The aim is to find, among 9 crystals that contain silicon, one with a density of 4.28 g/cm³ within 0.20 g/cm³. Candidates are calculated one at a time with RPBE in GPAW 26.7.0. The table below gives the known mean atomic mass of every candidate.

\begin{tabular}{lrr}
\hline
candidate & structure & mean atomic mass (u) \\
\hline
Si5Ge & P3m1 & 35.5 \\
NiSi2 & fluorite & 38.3 \\
Si3C & P-4m2 & 24.1 \\
Ru4Si3Ge & R3 & 70.1 \\
YRe2SiC & Cmcm & 100.3 \\
Si5Pb & P3m1 & 57.9 \\
CoSi2 & fluorite & 38.4 \\
Si5Sn & P3m1 & 43.2 \\
Sr3CaSi8 & R32 & 44.0 \\
\hline
\end{tabular}

Among crystals that contain silicon, a higher mean atomic mass has in earlier results mostly gone with a higher density. The search makes use of this.

The calculation for Si5Sn, the first candidate, gives a density of 3.09 g/cm³. This is too low, so a crystal with a higher mean atomic mass is taken next: Si5Pb, whose mean atomic mass is 57.9 u. It gives 4.03 g/cm³. From a straight line through the last two points, a mean atomic mass of about 61.8 u is expected to meet the target. Ru4Si3Ge comes closest at 70.1 u and gives 8.41 g/cm³. Status: no match. Wanted mean atomic mass: between 57.9 u and 70.1 u, as inferred from the results so far and the search rule. Untried candidates in that range: none. Closest result: Si5Pb, 4.03 g/cm³.